Screening crystals that contain ruthenium by net spin moment per atom

The task is to find which of 13 crystals that contain ruthenium has a net spin moment per atom of 0.19 μB, within 0.02 μB. The net spin moment per atom is calculated for one candidate at a time with PBE in GPAW. Before these calculations, the structures had been relaxed with PBEsol.

The following table gives the density of states near the Fermi level for each candidate, as obtained in earlier calculations.

```
candidate          DOS within 0.2 eV of the Fermi level (states/eV per atom)
NbRuBr2N2 (P-6m2)                                                        0.6
SrRu2PbO6 (Fm-3m)                                                        0.5
CoRu (Pmm2)                                                              1.3
CoNiRu (I4mm)                                                            1.4
NiPt2RuSi4 (Pm)                                                          0.4
Co2RhRu (P3m1)                                                           1.1
CoRu3 (Immm)                                                             1.4
TiRuPb2O6 (I4/m)                                                         0.3
Sr2HfRuO6 (I4/m)                                                         0.3
Co2NiRu (Cmmm)                                                           1.4
Co2Ru2Si3Ge (Pm)                                                         0.6
Co3Ni3Ru2 (P4mm)                                                         1.5
MnRu2Si (Heusler)                                                        0.6
```

The search is guided by a trend seen in earlier results for crystals that contain ruthenium. Those with a higher density of states near the Fermi level mostly also have a larger net spin moment per atom. Our first calculation, for CoRu, gives a net spin moment per atom of 0.24 μB. That is too high, so the next candidate has a lower density of states near the Fermi level: Co2RhRu, with 1.1 states/eV per atom. It gives 0.75 μB. The result for Co2RhRu moved away from the target, against the rule of thumb, so the density of states near the Fermi level is not all that counts. The search goes on. Since the value is too high, we pick TiRuPb2O6, whose density of states near the Fermi level is lower at 0.3 states/eV per atom. The calculation gives 0.20 μB. That is close enough: TiRuPb2O6 gives 0.20 μB. The search took three runs.